## Finding a crystal with a chosen density among crystals of space group P4/mmm

To find which of 12 crystals of space group P4/mmm has a density of 5.3 g/cm³ within 0.4 g/cm³, candidates are calculated one at a time with r2SCAN in the unnamed code. Below, each candidate is listed with its mean atomic mass, which is known beforehand.

| candidate | mean atomic mass (u) |
|---|---|
| LaYGa2O6 | 46.33 |
| GaAuTeSe | 118.32 |
| NaLi2TlTe3 | 89.15 |
| GaAu5P | 155.08 |
| Ti2NbPbO6 | 49.18 |
| Al4GaCo5 | 47.23 |
| Ta2PtW | 185.20 |
| ScHfCu2 | 87.63 |
| ZrWC2 | 74.77 |
| CoMoSi4 | 44.54 |
| Zr2HfTiN4 | 58.10 |
| TiTaC2 | 63.21 |

Among crystals of space group P4/mmm, a higher mean atomic mass has mostly gone with a higher density in earlier results, and the search uses this as a guide. First, Zr2HfTiN4 is calculated. Its density is 8.5 g/cm³. The result is above the target. The next candidate, CoMoSi4, has a lower mean atomic mass of 44.54 u and gives 5.3 g/cm³. This crystal is the one that was looked for, so the search ends after two runs.